Finding the share of Ir replaced by Ni that gives Ir (fcc) the wanted mean nearest-neighbour distance

The task here is to find the share of Ir replaced by Ni at which Ir (fcc) has a mean nearest-neighbour distance of 2.574 Å, allowing 0.010 Å either way. The calculations use PBEsol in GPAW. I can only run the calculation at the following settings: 0, 25, 50 and 100 %.

My first run is at 25 %. The result is 2.661 Å. Since the result lies above the target and one run says nothing about the direction, I add a run at 100 %, which gives 2.450 Å. A linear estimate based on the last two runs gives about 56 %. Since 50 % is the nearest setting available, I run it and find 2.569 Å. That is close enough to the target of 2.574 Å, and I stop after three runs.